Finding a crystal with the right volume per atom among crystals that contain lanthanum

Our question: among 8 crystals that contain lanthanum, which one has a volume per atom of 26.9 Å³, to within 0.2 Å³? Each candidate is calculated separately with PBE+D3 in GPAW. The table below gives the mean atomic mass of each candidate, which we know beforehand.

```
candidate,structure,mean atomic mass (u)
LaP,rock salt,84.9
LaSn3,Cu3Au type,123.8
LaIn3,Cu3Au type,120.8
LaMg3,Fm-3m,53.0
LaH3,Fm-3m,35.5
LaTl3,Cu3Au type,188.0
LaBi3,Cu3Au type,191.5
LaCl3,Fm-3m,61.3
```

For crystals that contain lanthanum, earlier results suggest that a higher mean atomic mass usually goes with a larger volume per atom. This helps us decide which candidate to try. Starting with LaH3, we get a volume per atom of 10.5 Å³. Since the value falls short, we look for a higher mean atomic mass. LaBi3 has 191.5 u, and its result is 30.5 Å³. To bring the value down toward the target, we try LaSn3, with a lower mean atomic mass of 123.8 u. The result is 27.0 Å³. This lies within the tolerance, so the search ends with this crystal.